**Matching a set ionisation energy within films that contain arsenic**

Target: an ionisation energy of 5.01 eV, give or take 0.01 eV. Candidates: 11 films that contain arsenic. Method: PBE in GPAW 26.7.0 with local orbitals, one crystal per run. The geometries come from an earlier relaxation with PBEsol, not from the method used for the values.

From earlier calculations, the band gap of each candidate is already known:

| candidate | crystal structure | film | band gap (eV) |
|---|---|---|---|
| In3SbAs2(11-20) | P3m1 | 6.6 Å | 0.4 |
| CdSnAs2(110) | I-42d | 4.3 Å | 1.1 |
| Ga2SbAs(10-10) | – | 8 Å, As at the surface | 0.8 |
| Ga2AsP(11-20) | P3m1 | 9.8 Å | 1.4 |
| GaInAsN(11-20) | P3m1 | 7.5 Å | 0.6 |
| Al2GaAsP2(010) | Imm2 | 5.9 Å | 0.3 |
| Ga3As2P(100) | Imm2 | 5.9 Å | 0.3 |
| Al3Ga2As2P3(010) | Cm | 7.8 Å | 1.2 |
| Cd2AsI(11-20) | R3m | 9.0 Å | 1.2 |
| Al3SbAs2(100) | Imm2 | 4.1 Å | 1.8 |
| CdGeAsP(11-20) | R3m | 8.2 Å | 0.5 |

In earlier results for films that contain arsenic, band gap and ionisation energy mostly rise together: a larger band gap, a higher ionisation energy. That tells us where to look.

We start with CdGeAsP(11-20), which gives 4.99 eV. The value falls short. A larger band gap should help, so Ga2SbAs(10-10), at 0.8 eV. It gives 5.01 eV. This crystal meets the condition, and the search ends here.